This section determines the biaxial strain in the (100) plane at which InCu7O4 (P2/m) attains an effective electron mass of 0.273 mₑ, with a tolerance of 0.010 mₑ. All runs use PBE+U in GPAW with local orbitals. The structures used here come from an earlier relaxation with PBE. The available runs are limited to -1.5, 0, +1.5 and +3 %.

The first run, at 0 %, gives 0.327 mₑ. The result lies above the target. A single run cannot reveal the trend, so the next run is at +3 %. The value there is 0.247 mₑ.

A linear estimate from the last two runs puts the target near +2.0 %. We run at +1.5 %, the closest available setting, and obtain 0.278 mₑ. With this result the target is met within the tolerance. In total the search took three runs.